### Finding the share of Ge replaced by Sn that gives SiGe3 (P-4m2) a prescribed lattice parameter c

For SiGe3 (P-4m2), the lattice parameter c depends on the share of Ge replaced by Sn. The aim is to find the setting that gives 6.1270 Å within a tolerance of 0.0200 Å, and PET-MAD-S 1.6 calculations in UPET 0.3.1 are used for this. Only a limited set of settings is available for the calculations, namely 0, 33.3, 66.7, 83.3 and 100 %.

The search is begun at 100 %, where 6.3348 Å is found. At the first setting, which lies at one end of those available, the value is too high. It follows that the next candidate is 83.3 %. This run gives 6.1871 Å. The last step went in the right direction but not far enough, so the setting is moved further, to 66.7 %. This gives 6.0831 Å. Between 66.7 % and 83.3 %, which are neighbours among the available settings, the result passes through 6.1270 Å. Neither value is within the tolerance, however. The setting 66.7 % comes closest, giving 6.0831 Å. If a straight line is drawn between the two results, the target is met at about 74 %.

The table below lists the runs described above, in the order in which they were performed.

```
share replaced (%)   c (Å)
100                 6.3348
83.3                6.1871
66.7                6.0831
```